A target Young's modulus among crystals that contain lithium

Here we search among 13 crystals that contain lithium for one with a Young's modulus of 114.95 GPa, within 3.00 GPa. Each candidate is calculated in turn with PW91 in SIESTA.

For each candidate, the formation energy is available from previous calculations and is listed below.

```
candidate             formation energy (eV/atom)
Li4H3IO3 (P2_1/m)                        −1.6652
NaLiNb2O6 (R3)                           −2.7078
Li2TaNbO6 (R3)                           −2.7550
Li2TiWO6 (R3)                            −2.5642
Li2ZrTi (Imma)                            0.1044
Li4Zr3Ti (I4mm)                           0.0991
LiBiTe2 (R-3m)                           −0.5568
Li4ZrTi3 (I4mm)                           0.1068
LiNbO3 (R3c)                             −2.6801
Li2InNi (F-43m)                          −0.1843
NaLiS (half-Heusler)                     −1.2241
LiLaAg2 (P4/mmm)                         −0.1263
LiZnAlF6 (P312)                          −3.1368
```

Previous results for crystals that contain lithium point to a simple trend, in which those with a higher formation energy mostly have a lower Young's modulus. The choice of candidates follows this trend.

1. Our first choice is Li4Zr3Ti. Its Young's modulus is 42.40 GPa.
2. To bring the result up, we choose Li2TiWO6, whose formation energy is lower at −2.5642 eV/atom. The calculation gives 116.71 GPa.

Its value matches the target of 114.95 GPa within the tolerance, so this is the crystal the search was meant to find.